# Search for a target effective hole mass among crystals that contain nitrogen

Which of 9 crystals that contain nitrogen has an effective hole mass of 0.535 mₑ, within 0.050 mₑ? To answer this, the effective hole mass is calculated for one candidate at a time with WC in GPAW. Structural relaxation preceded the calculations and was carried out with r2SCAN.

For each candidate, the band gap is known from earlier calculations and is given here.

\begin{tabular}{lr}
\hline
candidate & band gap (eV) \\
\hline
Ge2N2O (Cmc2\_1) & 2.9 \\
Si2N2O (Cmc2\_1) & 5.1 \\
Ga3InN4 (P3m1) & 0.7 \\
MgGeN2 (I-42d) & 2.7 \\
Sc3Al3B2N8 (Pm) & 2.0 \\
KTeCN (Pbcm) & 2.8 \\
YGa5N6 (P-3m1) & 0.5 \\
Sc3Al2InN6 (P-1) & 1.4 \\
Sc5AlN6 (R32) & 0.6 \\
\hline
\end{tabular}

For crystals that contain nitrogen, earlier results indicate that the effective hole mass is mostly larger where the band gap is larger. This trend guides the choice.

Calculation begins with Sc3Al3B2N8, which gives 1.449 mₑ. Too high a result leads to Sc5AlN6, a candidate with a smaller band gap (0.6 eV). The calculation gives 0.381 mₑ. The last two results, on a straight line, point to a band gap near 0.8 eV. Among the candidates not yet calculated, Ga3InN4 (0.7 eV) lies nearest and gives 0.384 mₑ. Since the result falls short of the target, the next candidate is Sc3Al2InN6, with a larger band gap of 1.4 eV. Its result is 0.488 mₑ. In total four runs were needed to find the crystal that was looked for.